# Finding the share of Se replaced by Te that sets the band gap of WMoSe4 (single layer)

Here the share of Se replaced by Te is varied until the band gap of WMoSe4 (single layer) lies within 0.020 eV of 1.716 eV. Every run uses HSE06@PBE and the program GPAW. Before these calculations were made, each structure was relaxed using PBEsol. We are restricted to the settings 0, 25, 50, 75 and 100 %, since runs are possible at these and at no others.

A first calculation at 100 % yields 1.609 eV.

With the first run made at a limit of the range and its value too low, settings on only one side are left for consideration. 75 % is selected next. The result is 1.707 eV. The value is now close enough to 1.716 eV, and no further runs are needed.